# Adjusting the pressure to reach a set density of states near the Fermi level in TaWTe3S (P3m1)

The aim was to find the pressure for which TaWTe3S (P3m1) has a density of states near the Fermi level of 0.814 states/eV per atom, to a tolerance of 0.004 states/eV per atom. Calculations were carried out with vdW-DF-C09 in SIESTA. Runs are available at 0, 2, 4 and 6 GPa and at no other settings.

The search started at 0 GPa, where the value obtained was 0.743 states/eV per atom. An extreme setting was used for the first run, and its value fell short of the target. The remaining candidates therefore all lay to one side of it. Moving to 2 GPa gave 0.780 states/eV per atom.

From a linear estimate through the last two runs, the target should be reached at roughly 3.8 GPa. At 4 GPa, the closest accessible setting, the value was 0.816 states/eV per atom. With this value inside the tolerance, the search was concluded.

A complete record of these runs, given in the order in which they were performed, appears in the table below.

| pressure (GPa) | DOS within 0.2 eV of the Fermi level (states/eV per atom) |
|---|---|
| 0 | 0.743 |
| 2 | 0.780 |
| 4 | 0.816 |